# Picking out one of the crystals that contain nitrogen by its elastic constant C44

Among 12 crystals that contain nitrogen, I looked for one with an elastic constant C44 of 24 GPa (within 5 GPa), calculating the candidates one after another with MACE-MPA-0 in MACE. The table below lists the formation energy for each candidate, taken from earlier calculations.

```
candidate   structure  formation energy (eV/atom)
ZrHf2Ti2N5       R-3m                       -1.76
In2PN            P3m1                        0.03
MgZrN2           P3m1                       -1.31
MgAl2N2          R-3m                       -0.96
TiNb2MoN4       P-3m1                       -0.96
Sc5GaN6         P-3m1                       -1.64
Li2SnN2         P-3m1                       -0.28
Li2PbAsN       P4/mmm                       -0.10
Ta3Nb3C2N4      P-3m1                       -0.81
ZrHfN2         P4/mmm                       -1.78
Zr2TiN3         P-3m1                       -1.71
Zr3HfRu2N6      P-3m1                       -0.79
```

In earlier results for crystals that contain nitrogen, those with a higher formation energy have mostly had a lower elastic constant C44, and this guides the choice here.

First up is MgZrN2, with a result of 41 GPa. As the result lies above the target, the search continues with MgAl2N2, where the formation energy is higher at -0.96 eV/atom, and obtains 35 GPa. From a straight line through the last two points, the target should lie at a formation energy of around -0.32 eV/atom. Li2SnN2, at -0.28 eV/atom, is the closest of those left and gives 73 GPa. The result for Li2SnN2 moved away from the target, against the rule of thumb, so the formation energy is evidently not all that matters. The search continues regardless. Being too high, this calls for a candidate with a formation energy that is higher. In2PN, at 0.03 eV/atom, gives 21 GPa. This is the crystal we were looking for, so the search stops here.